Calculations with PBEsol in VASP tell us at which share of In replaced by Ga the lattice parameter a of In2SbP (P-4m2) equals 4.31 Å within 0.02 Å. The available runs use 0, 25, 50, 75 and 100 %, and nothing lies in between.

A first run at 50 % returns 4.22 Å. The result lies below the target, and one run leaves the direction open. We therefore calculate at 75 % and find 4.15 Å. A linear estimate from the last two runs puts the target near 18 %. We run the nearest available setting, 25 %, and obtain 4.30 Å. The result falls within the tolerance, which completes the search.